A linear thermal expansion coefficient at 300 K of 13.6 ×10⁻⁶/K, within 0.8 ×10⁻⁶/K, is looked for among 10 crystals of three elements. Candidates are calculated singly with PET-OMAD-S in UPET.

For reference, shear modulus is listed below for all candidates, taken from calculations made earlier.

\begin{tabular}{lr}
\hline
candidate & shear modulus (GPa) \\
\hline
PbBrF (P4/nmm) & 16.6 \\
InB3N4 (P-43m) & 155.9 \\
GaIn2P3 (P3m1) & 33.6 \\
CdPbSe2 (R-3m) & 24.0 \\
Al2NiOs (P4/mmm) & 110.2 \\
CaCu2Si2 (Fmmm) & 61.8 \\
TiTaN2 (P-3m1) & 165.7 \\
CdSiAs2 (I-42d) & 31.2 \\
Ti3GaN4 (Pm-3m) & 181.9 \\
LiAg2Ge (Heusler) & 23.4 \\
\hline
\end{tabular}

The candidates were chosen with the help of a trend seen in earlier results for crystals of three elements: where the shear modulus is higher, the linear thermal expansion coefficient at 300 K is mostly smaller. The first candidate is TiTaN2, for which 6.6 ×10⁻⁶/K is obtained. With the result below the target, Al2NiOs is calculated next, as its shear modulus of 110.2 GPa is lower. This yields 8.7 ×10⁻⁶/K. Too low a value is found, so the search moves to a lower shear modulus. For CaCu2Si2, with 61.8 GPa, 13.5 ×10⁻⁶/K is obtained. With this, the sought crystal is found, and no further candidates were calculated.